For CsMn2P2 (I4/mmm), which biaxial strain in the (110) plane brings the mean nearest-neighbour distance to 2.554 Å, within 0.001 Å? Each trial is a PET-OMat-S calculation in UPET 0.3.1. The available settings are -2.25, -1.5, -0.75 and 0 %. There are no runs at any other setting.

At −1.5 %, the result is 2.534 Å. Current value: too low. The physics says that stretching a crystal usually moves its atoms apart, so the next setting is −0.75 %, and it yields 2.544 Å. On a straight line through the last two results, the target sits at about 0.00 %. At 0 %, the nearest setting, we get 2.554 Å. That is within the tolerance, so the search stops here.